Calculations with LDA in CP2K were used to determine at which thickness of a film with (001) faces the surface energy of NiSi (P2_13) came to 1.29 J/m², within 0.01 J/m². The calculations were restricted to the settings 4.5, 6.7, 8.9 and 11.2 Å, and no other values were accessible.

The first value obtained, at 11.2 Å, was 1.13 J/m². At the outermost setting the value was too low. This left the settings on one side only, and of these 8.9 Å was taken next. It gave 1.16 J/m². That step moved towards the target without reaching it, and a run further on, at 4.5 Å, gave 1.29 J/m². The search was therefore finished, having reached 1.29 J/m² within the tolerance.